## Selecting among crystals of space group I-42m that contain oxygen by density

The aim here is to find which of 11 crystals of space group I-42m that contain oxygen has a density of 5.676 g/cm³ within 0.100 g/cm³, calculating the density with r2SCAN in the unnamed plane-wave code for one candidate at a time.

The candidates are listed below together with their mean atomic mass, known in advance.

```
candidate    mean atomic mass (u)
Cs3NbO8                     51.64
K3NbO8                      28.18
Na3NbO8                     24.16
LaLuIn2O6                   63.95
TaNb3Ga4O16                 41.44
SrTi2PbO6                   48.65
LaScGa2O6                   41.93
MgBe3O4                     14.42
Be3CdO4                     25.43
Rb3NbO8                     39.78
LaAl2FeO6                   34.47
```

The choice of candidates was guided by a trend seen earlier for crystals of space group I-42m that contain oxygen: where the mean atomic mass is higher, the density is mostly higher as well.

Be3CdO4 is taken first, and its density comes to 4.840 g/cm³.

Since the result lies below the target, the next candidate has a higher mean atomic mass. It is LaAl2FeO6, at 34.47 u, and it gives 5.689 g/cm³.

The value is close enough to 5.676 g/cm³ to identify this crystal as the one sought, after two runs.